The band gap of 12 crystals that contain sulfur is calculated one by one with G0W0@PBE (VASP) until one reaches 2.173 eV within 0.050 eV. Relaxation was done separately, with r2SCAN+D3(BJ). Mean atomic mass of each candidate, already known:

```
candidate  structure  mean atomic mass (u)
InBiS3            Cm                    84
Al2SeS         P-3m1                    41
GeSnS4          P3m1                    53
ZrHfSe2S2       P3m1                    82
SnPbS4          P3m1                    76
Bi2S3           R-3m                   103
BiSbS4           P-1                    76
Al4Se3S         P3m1                    47
HfTiS4         P-3m1                    59
WMoTeSe2S         Pm                   100
Mo2TeSe2S         Pm                    85
SnSeS           P3m1                    77
```

For crystals that contain sulfur, earlier results give a trend: where the mean atomic mass is higher, the band gap is mostly smaller. The choice of candidates follows this.

Run 1, Bi2S3: band gap 1.094 eV. This is too low, so the next candidate has a lower mean atomic mass: GeSnS4, with 53 u. It gives 1.420 eV. To bring the result up, Al2SeS is calculated next, with a lower mean atomic mass of 41 u. It gives 2.199 eV. This is the crystal sought. Search closed.